The task is to find which of 10 crystals that contain calcium has a density of 4.928 g/cm³, give or take 0.200 g/cm³. Each candidate is calculated in turn with PBEsol, using the unnamed plane-wave code.

The mean atomic mass needs no new calculation, since it is known for every candidate. Here it is.

```
candidate             mean atomic mass (u)
Sr2Ca2Sb2O (Imm2)                    73.56
CaCuSe2 (P4/mmm)                     65.39
SrCaAu4O8 (I-4)                      74.54
CaZn2P2 (P-3m1)                      46.56
Sr2CaMgCu4As4 (C2/m)                 66.12
CaGaPt (Pnma)                       101.63
CaPdS2O (Cmcm)                       45.32
CaCuAuSn2 (P2/m)                    107.60
Ca2BrCl3 (P-6m2)                     44.40
Ca2GeO4 (I4/mmm)                     30.97
```

For crystals that contain calcium, earlier results suggest a useful rule: where the mean atomic mass is higher, the density is mostly higher too. This helps decide which candidate to try. For CaZn2P2, tried first, the density is 4.181 g/cm³. The last result lies below the target, which calls for a higher mean atomic mass. The candidate CaCuSe2, at 65.39 u, yields 4.887 g/cm³. This is close enough to the target of 4.928 g/cm³, so this crystal is the one the search was looking for, found after two runs.